Using PET-MAD-S 1.6 in UPET, I searched 14 crystals that contain sulfur for a density of 3.69 g/cm³, within 0.10 g/cm³, one calculation at a time.

Here is the mean atomic mass of each candidate, known in advance:

| candidate | structure | mean atomic mass (u) |
|---|---|---|
| Ga2Ag2SeS3 | C2 | 66.29 |
| Cd3HgTe3S | R3m | 119.08 |
| PtSnTe2S2 | Cm | 105.52 |
| Mg2ZnSeS2 | Cm | 42.85 |
| Ga2CuAsS2 | I-4m2 | 57.01 |
| Ta2S5 | Pbam | 74.60 |
| Na2SrSnS4 | I-42m | 47.57 |
| GaCuS2 | R3m | 49.35 |
| CuInS2 | R3m | 60.62 |
| HfSeS | R3m | 96.51 |
| Zn2Cd2SeS3 | P3m1 | 66.34 |
| LiGaS2 | Amm2 | 35.20 |
| CdHg3SeS3 | Amm2 | 111.17 |
| MgZnSeS | Pm | 50.18 |

For crystals that contain sulfur, earlier results show a clear tendency: a higher mean atomic mass mostly comes with a higher density. I let this guide the choice.

First up is Na2SrSnS4, with a density of 3.11 g/cm³.

Falling short of the target, I turned to a crystal with a higher mean atomic mass, Ga2CuAsS2 at 57.01 u. It gives 4.71 g/cm³.

A linear estimate points to a mean atomic mass of roughly 50.99 u. Among the remaining crystals, MgZnSeS is closest at 50.18 u, and its result is 3.66 g/cm³.

This is the crystal I was looking for, and the search ends after three runs.